## Share of K replaced by Na and the lattice parameter a of CsK3 (P4/mmm)

This section asks one question. What share of K replaced by Na gives CsK3 (P4/mmm) a lattice parameter a of 5.029 Å, within 0.040 Å? Runs with PBEsol in GPAW 26.7.0 settle it. We can compute results at 0, 33.3, 66.7 and 100 %, and at no other setting.

First, a run at 66.7 %. It gives 4.878 Å. The result falls short of the target. We need a second point to find the direction. At 0 % we get 5.349 Å.

The last two runs suggest, on a straight line, about 45 %. So the next run is at 33.3 %, the nearest setting. It gives 5.029 Å. The result lies within the tolerance. No further runs are needed.